For WMoN2 (P6_3/mmc), the biaxial strain in the (0001) plane giving a volume per atom of 10.227 Å³ within 0.020 Å³ is sought by calculation (PBE, SIESTA). The calculations can be done at -1.6, -0.8, 0, +0.8 and +1.6 % and at no other settings.

Run 1, at +1.6 %, gives 10.457 Å³. Current value: too high. Since stretching a crystal usually gives it more volume, the next setting is 0 %. Result: 10.225 Å³. The target was 10.227 Å³, and this result is within tolerance. Done.